**Finding the pressure that gives Mg5PbSe3S3 (Cm) the wanted density**

The question is simple to state: what pressure gives Mg5PbSe3S3 (Cm) a density of 4.3 g/cm³, to within 0.1 g/cm³? Calculations with SevenNet-0 in SevenNet provide the answer. The settings at which I am able to carry out runs are 0, 2, 4 and 8 GPa.

At 2 GPa the calculation gives 3.6 g/cm³. My result is too low at this point. Since pressure raises the density, the next setting should be 4 GPa. It gives 3.7 g/cm³. I am moving the right way but have not arrived yet. The next run, at 8 GPa, gives 4.2 g/cm³. With this I have reached 4.3 g/cm³ within the tolerance, after three runs in all.